The task is to find, among 14 crystals that contain iodine, a crystal whose Fermi velocity is 4.84 ×10⁵ m/s within 0.20 ×10⁵ m/s. Each candidate is calculated in turn with rev-vdW-DF2, using Quantum ESPRESSO.

Each candidate's mean atomic mass is available in advance, and the values are set out below.

```
candidate          mean atomic mass (u)
CuI2 (C2/m)                         106
HgI (rock salt)                     164
InAuIN (R3m)                        113
AuBIN (P3m1)                         87
SiBiI (P3m1)                        121
AlAuIN (R3m)                         91
HgI (CsCl type)                     164
Ni2AsI (R3m)                         80
HgI (zinc blende)                   164
FeCoPI (Pmm2)                        68
Au2ICl (Amm2)                       139
GaAuIN (R3m)                        102
CoNiPI (P3m1)                        69
TaInPI (P3m1)                       113
```

For crystals that contain iodine, earlier results indicate that the Fermi velocity is mostly higher where the mean atomic mass is higher. We let this steer the search.

The first candidate is HgI (CsCl type), whose Fermi velocity comes out at 8.51 ×10⁵ m/s. To bring the value down, we move to CuI2, whose mean atomic mass of 106 u is lower. Its result is 4.75 ×10⁵ m/s. This is the crystal we were looking for, so the search ends here.